Among 15 crystals that contain germanium, we look for one that reaches a transverse speed of sound of 1.91 km/s, within 0.10 km/s, calculating each candidate with PET-MAD-S 1.6 in UPET 0.3.1. Each candidate comes with a known mean atomic mass, as listed below:

| candidate | structure | mean atomic mass (u) |
|---|---|---|
| Pd2SiGe | P2_1 | 78.39 |
| Si9GeSn6 | R3m | 64.85 |
| Pd2SiGe | Pmc2_1 | 78.39 |
| Si3GeSn2N8 | R3m | 36.17 |
| GeSn14C | F-43m | 109.16 |
| Ge4TeSe3 | R3m | 81.88 |
| Si5Ge2Pb5 | Pmm2 | 110.14 |
| Ge2SnN4 | R3m | 45.71 |
| GeSn | Pmma | 95.67 |
| TlAgGeF6 | F-43m | 55.43 |
| HfPt4Ge | P-6m2 | 171.91 |
| Zr3Ge3N8 | R3 | 43.12 |
| GeSn | NiAs type | 95.67 |
| Zr4SiGe7 | Cm | 75.12 |
| Si3Ge5Sn4 | Cm | 76.85 |

Among crystals that contain germanium, a higher mean atomic mass mostly goes with a lower transverse speed of sound, as earlier results show. The search uses this to choose its candidates. We begin with Pd2SiGe (Pmc2_1) and obtain 2.61 km/s. This is too high, so the next candidate has a higher mean atomic mass: GeSn (Pmma), with 95.67 u. It gives 2.15 km/s. Joining the last two results by a straight line, we expect the target at a mean atomic mass of about 104.69 u. GeSn14C, at 109.16 u, lies nearest and gives 1.85 km/s. This value meets the target of 1.91 km/s, so the search has found its crystal.